Which of the crystals that contain tin has the wanted effective hole mass

Goal: among 10 crystals that contain tin, find one whose effective hole mass is 1.73 mₑ within 0.07 mₑ. Calculations use PBEsol in GPAW with local orbitals, one crystal at a time. Earlier calculations provide the following values of band gap for the candidates.

```
candidate          band gap (eV)
SnSiO4 (C222_1)            2.963
HfSnPb2O6 (I4mm)           2.293
ZnBeGeSnP4 (I-4)           0.867
Hf2SiSnO8 (Pm)             2.568
Si3SnO8 (C2/m)             3.081
TiSnC2 (P-4m2)             0.636
Hf2SiSnO8 (Pmmn)           2.556
SiGeSnN4 (P2_1/m)          1.737
Si3Ge2SnN8 (Pm)            2.551
Hf2SiSnO8 (Pmmm)           2.005
```

For crystals that contain tin, those with a larger band gap mostly have a larger effective hole mass. We use this to choose the next candidate.

The search begins with Hf2SiSnO8 (Pmmn). The result is 2.11 mₑ.

Too high. Next is HfSnPb2O6, whose band gap is smaller, at 2.293 eV. The result is 0.66 mₑ.

A line through the last two points suggests a band gap of roughly 2.487 eV. Among those left, Si3Ge2SnN8 is closest at 2.551 eV and gives 1.85 mₑ.

Across three runs, the search did not reach its goal. The data and the guiding rule place the wanted band gap between 2.293 eV and 2.551 eV. There is no untried candidate in that interval. The nearest value was 1.85 mₑ, for Si3Ge2SnN8.